Selection of a crystal with a chosen formation energy from crystals that contain copper

Among 13 crystals that contain copper, one is sought whose formation energy equals -0.413 eV/atom to within 0.040 eV/atom. Candidates are calculated one by one with MACE-MPA-0 in MACE. The table lists the mean nearest-neighbour distance of each candidate, taken from earlier calculations.

| candidate | structure | mean nearest-neighbour distance (Å) |
|---|---|---|
| Co2NiCu3 | P-3m1 | 2.505 |
| Cu2HgSiSe4 | I-42m | 2.410 |
| La2MgCu | P4/mmm | 3.221 |
| CdCu2GeSe2S2 | C2 | 2.365 |
| CoCuAu | P3m1 | 2.593 |
| Al3Cu3Rh2 | P-6m2 | 2.476 |
| Be3CuS4 | P-43m | 2.144 |
| CuSnAs2 | I-42d | 2.461 |
| NaCuO2 | C2/m | 1.997 |
| AlCuTe2 | R3m | 2.596 |
| Fe3Cu5 | Pmm2 | 2.530 |
| CrCoCuPb | F-43m | 2.707 |
| Al2Cu | Cmcm | 2.674 |

The choice is guided by earlier results for crystals that contain copper. In these, a larger mean nearest-neighbour distance mostly accompanies a higher formation energy.

1. The calculation for Co2NiCu3, the first candidate, yields 0.048 eV/atom.
2. A value above the target calls for a smaller mean nearest-neighbour distance. The choice is Be3CuS4, whose mean nearest-neighbour distance is 2.144 Å, and its result is -0.784 eV/atom.
3. A straight line through the last two results puts the target at a mean nearest-neighbour distance of about 2.305 Å. Of the remaining candidates, CdCu2GeSe2S2 is nearest, with 2.365 Å. It gives -0.380 eV/atom.

This crystal fulfils the condition. The search ends after three runs.